**A search among crystals that contain bromine for a given electronic permittivity: progress report**

This search covers 10 crystals that contain bromine. The aim is an electronic permittivity of 4.89, with a tolerance of 0.10, and the electronic permittivity is computed with PBE+D3(BJ) in the unnamed plane-wave code for one candidate at a time. We start from the minimum direct gap of each candidate, which earlier calculations provide:

| candidate | structure | minimum direct gap (eV) |
|---|---|---|
| Au2IBr | I4_1md | 1.937 |
| Sc2I3Br3 | R3 | 2.340 |
| AlBr3 | C2/m | 3.682 |
| Sc2H3Br3 | R32 | 2.090 |
| CaCdBr4 | P2/m | 3.025 |
| LiAsBr4 | C2/m | 2.191 |
| BeIBr | Ima2 | 4.516 |
| Sc2Br3Cl3 | R3 | 3.265 |
| Sc2Br3F3 | R3 | 3.166 |
| Ca2BrCl3 | P3m1 | 5.296 |

Among crystals that contain bromine, a larger minimum direct gap has mostly gone together with a lower electronic permittivity in earlier results. That trend helps decide which candidate to try next.

1. We started with LiAsBr4, which gives 5.39.
2. The result is above the target, which points to a crystal with a larger minimum direct gap. Next is Sc2I3Br3 (2.340 eV), giving 4.90.

That matches the target of 4.89 within the tolerance, and the search ends after two runs.